The question here is which of 9 crystals of space group R-3m has a bulk modulus of 54.0 GPa, within 8.0 GPa. The bulk modulus was calculated with SevenNet-l3i5 in SevenNet, for one candidate at a time.

From earlier calculations, the mean nearest-neighbour distance of each candidate is known. We list these values here.

| candidate | mean nearest-neighbour distance (Å) |
|---|---|
| HfTi4N5 | 2.1489 |
| Mn2CdNi4Si | 2.4186 |
| Co3Ru4 | 2.5861 |
| Hf2SiGe3N8 | 1.9946 |
| MgMn2Ni4Si | 2.4244 |
| CdSnAs2 | 2.8598 |
| Mg3ZnO4 | 2.1280 |
| Sn5Te2S3 | 3.0047 |
| NbCrN2 | 2.0854 |

Earlier results for crystals of space group R-3m show that those with a larger mean nearest-neighbour distance mostly have a lower bulk modulus. We use this to guide the choice of candidates.

The first candidate is NbCrN2, whose bulk modulus comes out as 225.0 GPa. The value lies above the target. A crystal with a larger mean nearest-neighbour distance is therefore next: CdSnAs2, whose mean nearest-neighbour distance is 2.8598 Å. It gives 62.4 GPa. From the last two results, a straight line suggests a mean nearest-neighbour distance of about 2.8998 Å. The nearest candidate still available is Sn5Te2S3, with 3.0047 Å, and its result is 49.6 GPa. That matches the target of 54.0 GPa, so this is the crystal sought, found after three runs.